My goal was to find, among 17 crystals that contain nitrogen, one whose band gap comes to 3.25 eV within 0.10 eV. I ran G0W0@PBE calculations in ABINIT for one candidate at a time. The atomic positions and cells were taken from a prior PBEsol relaxation. For guidance I used the known mean atomic mass of each candidate, given in this table.

| candidate | structure | mean atomic mass (u) |
|---|---|---|
| AlN | NiAs type | 20.5 |
| YScAlN3 | P3m1 | 33.8 |
| LiZnN | half-Heusler | 28.8 |
| YN | rock salt | 51.5 |
| Ca3BiN | Pm-3m | 68.6 |
| YScInN3 | P3m1 | 48.5 |
| ScAlN2 | P3m1 | 25.0 |
| ScAlN2 | R-3m | 25.0 |
| Ca3SbN | Pm-3m | 51.2 |
| YGaN2 | P-4m2 | 46.7 |
| Sr3SbN | Pm-3m | 79.7 |
| Sc2GaN3 | P3m1 | 33.6 |
| LiMgN | half-Heusler | 15.1 |
| ScAlGaN3 | P3m1 | 30.6 |
| ZnSiN2 | P3m1 | 30.4 |
| YScGaN3 | P3m1 | 40.9 |
| GaAlN2 | P3m1 | 31.2 |

Earlier results for crystals that contain nitrogen show that those with a higher mean atomic mass mostly have a smaller band gap, so I used that to guide my choice.

I began with YScAlN3 and found a band gap of 1.01 eV. That was too low. I tried LiMgN next, with a mean atomic mass of 15.1 u, which is lower, and found 3.63 eV. A linear estimate from the two latest results gives a mean atomic mass near 17.8 u. I picked AlN, whose mean atomic mass of 20.5 u is closest, and found 6.25 eV. With AlN I ended up further from the target, which the rule of thumb didn't predict. Other factors besides mean atomic mass must matter. I kept going. To bring the value down, we move to a higher mean atomic mass and take Sc2GaN3, at 33.6 u. The calculation gives 3.21 eV. That makes this the crystal I was after, matching 3.25 eV closely enough.